We look for the share of Si replaced by Sn at which SiC (wurtzite) has a mean nearest-neighbour distance of 2.07 Å. A deviation of up to 0.01 Å is accepted. Each run is a MACE-MPA-0 calculation with MACE. Only the settings 0, 16.7, 66.7, 83.3 and 100 % are available for runs.

The search begins at 66.7 %, with a result of 2.00 Å. Too low so far. We do not yet know which way to move, so we test 16.7 %. This gives 1.92 Å. The last step went the wrong way. The next run is on the other side, at 83.3 %. It gives 2.07 Å. That is close enough to 2.07 Å. We stop after three runs.